Which of 10 crystals that contain vanadium has a formation energy of −0.353 eV/atom, within 0.040 eV/atom? To answer this, the formation energy is calculated for one candidate at a time with PBEsol in VASP.

Earlier calculations give the mean nearest-neighbour distance of each candidate, as listed below.

| candidate | mean nearest-neighbour distance (Å) |
|---|---|
| VWSi3Ge (P4mm) | 2.542 |
| VCu3Se2S2 (Cmm2) | 2.259 |
| TaNbVN3 (P3) | 2.015 |
| Ti2V2Mn2FeCo (P4mm) | 2.471 |
| VS (Pnma) | 2.305 |
| Nb3V3Si2 (R32) | 2.500 |
| Ti2NbVS8 (Pmmm) | 2.343 |
| V2MnCuTe7 (C2) | 2.589 |
| VTeO (Cmmm) | 2.181 |
| TiNb2VO8 (Pmmm) | 1.981 |

For crystals that contain vanadium, earlier results indicate that the formation energy is mostly higher where the mean nearest-neighbour distance is larger. This trend guides the choice.

For the first candidate, V2MnCuTe7, the formation energy comes out as 0.022 eV/atom.

A smaller mean nearest-neighbour distance is needed after this high result, and Nb3V3Si2, at 2.500 Å, is calculated next, giving −0.421 eV/atom.

From a straight line through the two latest points, a mean nearest-neighbour distance of about 2.514 Å is expected to meet the target. Next comes VWSi3Ge, whose mean nearest-neighbour distance of 2.542 Å is the closest available, with a result of −0.383 eV/atom.

With this value inside the tolerance, the search is complete after three runs.